## Pressure as a control on the change in volume per atom of La2AlGaO6 (R-3)

For La2AlGaO6 (R-3), the goal is a change in volume per atom of -4.74 % within 0.30 %, and the pressure that gives it is sought through MACE-MPA-0 calculations in MACE. The available settings were limited to 5, 10, 15 and 20 GPa.

At 15 GPa, the first run yields -6.90 %. A second run at 5 GPa is needed, because the value is too low and one point alone does not show the direction. It gives -2.59 %. The last two runs, joined by a straight line, point to about 10.0 GPa. The run is made at 10 GPa, the nearest available setting, with a result of -4.87 %. Here the target of -4.74 % is met within the tolerance, after three runs in total.